The aim is to find the pressure that brings the mean nearest-neighbour distance of LaFeO3 (R-3c) to 2.0910 Å, to within 0.0020 Å. Calculations use SevenNet-0 in SevenNet 0.13.0. Only the settings 0, 2, 4 and 6 GPa are available for runs.

The first run, at 0 GPa, gives 2.1039 Å.

So far the result is too high. Given that pressure usually brings the atoms closer together, 4 GPa is the natural next step, and it gives 2.0870 Å.

The results at 0 GPa and 4 GPa enclose the target, so 2 GPa comes next and yields 2.0953 Å.

Among the available settings, none meets 2.0910 Å within the tolerance. The two neighbours 2 GPa and 4 GPa enclose it, with 4 GPa closest at 2.0870 Å. Linear interpolation between their results gives about 3.0 GPa.